## Finding the biaxial strain in the (0001) plane that gives La2O3 (P-3m1) a chosen minimum direct gap

This example asks at which biaxial strain in the (0001) plane the minimum direct gap of La2O3 (P-3m1) equals 5.22 eV, to within 0.01 eV. We answer it by calculations in ABINIT 10.8.3 with G0W0@PBE. Before these calculations, the structures had been relaxed with another method, PBE. Calculations are available only at the following settings: 0, +1, +2 and +3 %.

At 0 %, the first calculation gives 5.32 eV. Since the first run already sat at one end of the range of settings and its value was too high, the remaining candidates all lie on one side of it. Of these, +1 % comes next, and it gives 5.30 eV. We are closer now, though not yet there, so we go on in the same direction to +3 %. This gives 5.22 eV. That is close enough to 5.22 eV, and the search stops after three runs.

The table below lists all of these runs in the order in which they were made.

| strain (%) | minimum direct gap (eV) |
|---|---|
| 0 | 5.32 |
| 1 | 5.30 |
| 3 | 5.22 |